Which of the crystals of space group P3m1 that contain molybdenum has the wanted density of states near the Fermi level

Search among 9 crystals of space group P3m1 that contain molybdenum for a density of states near the Fermi level of 0.66 states/eV per atom, tolerance 0.02 states/eV per atom. Each candidate run separately with PBE in GPAW 26.7.0.

The table lists the volume per atom for each candidate. These values come from earlier calculations.

```
candidate  volume per atom (Å³)
HfMoN2                    11.06
VMoC                      11.78
Nb3W2Mo                   16.85
TaWMoAs3                  16.82
CuAgIrMo                  15.16
TaWMoP3                   15.04
TiAlMo                    16.21
MoSi3C4                   11.14
Nb2MoCN2                  10.75
```

We pick using a trend seen before in crystals of space group P3m1 that contain molybdenum. Those with a larger volume per atom mostly have a higher density of states near the Fermi level. The trend is not assumed beyond crystals of space group P3m1 that contain molybdenum.

1. First candidate: HfMoN2. Density of states near the Fermi level: 0.49 states/eV per atom.
2. This is below the target, so a crystal with a larger volume per atom is next: TaWMoP3, with 15.04 Å³. It gives 0.46 states/eV per atom.
3. Result for TaWMoP3 went the wrong way. Volume per atom alone does not decide it. Continuing. Under target, so larger volume per atom next. Candidate Nb3W2Mo, volume per atom 16.85 Å³. Result: 0.65 states/eV per atom.

That matches the target of 0.66 states/eV per atom. This is the crystal we looked for.